Tuning the mean nearest-neighbour distance of AlGa2InSb4 (Cm) by strain along [100] under uniaxial stress

The question was at which strain along [100] under uniaxial stress the mean nearest-neighbour distance of AlGa2InSb4 (Cm) reaches 2.713 Å, within 0.001 Å. We answered it with PBE calculations in VASP. Calculations could be set up at 0, +0.5, +1 and +1.5 % and at no other settings.

We started at 0 %, which gave 2.709 Å.

Because stretching a crystal usually moves its atoms apart and the last result was too low, the next setting followed directly: +0.5 %. Its run gave 2.713 Å.

This was close enough to 2.713 Å, which ended the search after two runs.